Crystals that contain selenium screened by mean nearest-neighbour distance

Target: a mean nearest-neighbour distance of 2.320 Å ± 0.020 Å. Candidates: 14 crystals that contain selenium. Method: SevenNet-l3i5, SevenNet 0.13.0, one candidate per run. Below is the known mean atomic mass of every candidate.

\begin{tabular}{lrr}
\hline
candidate & structure & mean atomic mass (u) \\
\hline
In2BiSe4 & P4/nnc & 108 \\
Ga2CuAgSe4 & I-4 & 78 \\
Si2GeSnSe8 & Imm2 & 73 \\
ZnHg2Se2S & Cm & 109 \\
Mg2Cu2SeS3 & P3m1 & 44 \\
VSbSe4 & Imma & 81 \\
CsTeSeO6 & Imma & 48 \\
Zn5Te4Se & I-4m2 & 92 \\
SnSeO & P2\_13 & 71 \\
CaSe & rock salt & 60 \\
InAuSe2 & R-3m & 117 \\
Cd6Te4SeS & P3 & 108 \\
InCdSbSe & R3m & 107 \\
BaTiSe3 & P3m1 & 84 \\
\hline
\end{tabular}

Earlier work on crystals that contain selenium shows that a higher mean atomic mass is mostly found together with a larger mean nearest-neighbour distance, and this is used to direct the search.

The search starts with CaSe, which gives 2.984 Å. The result exceeds the target. The next candidate therefore has a lower mean atomic mass: Mg2Cu2SeS3 (44 u), which gives 2.333 Å. The value 2.333 Å for Mg2Cu2SeS3 satisfies the target of 2.320 Å, which ends the search after two runs.